For Pb3Se2S (Immm), the biaxial strain in the (001) plane was sought at which the density equalled 7.62 g/cm³ to within 0.02 g/cm³. The density was calculated with PBE using the unnamed code. The calculations were restricted to -1.2, 0, +1.2 and +2.4 %, and no other settings were available.

The search began at 0 %, where the result was 7.73 g/cm³.

The current value was too high, and because stretching a crystal usually lowers its density, the search turned to the side this implied. At +2.4 % the result was 7.50 g/cm³.

A linear estimate put the target at approximately +1.1 %. The closest setting that could be used was +1.2 %, where the result was 7.61 g/cm³.

As this was within the tolerance, the search stopped at that point.